For Nb3Co3SiGe2 (P-62m), the question is which share of Nb replaced by Ta gives a density of 9.8 g/cm³, with a tolerance of 0.2 g/cm³. The runs use PBEsol in VASP 6.6.1. Calculations are available only at 0, 33.3, 66.7 and 100 %.

A first run at 66.7 % yields 11.0 g/cm³. Too high so far. A second run at 0 % is needed to see which way to go, and it gives 8.6 g/cm³. On a straight line through the last two runs, the target falls at roughly 33 %. The next run is therefore at 33.3 %, which gives 9.8 g/cm³. Since the value is now within the tolerance, no further runs are needed. The search took three runs in all.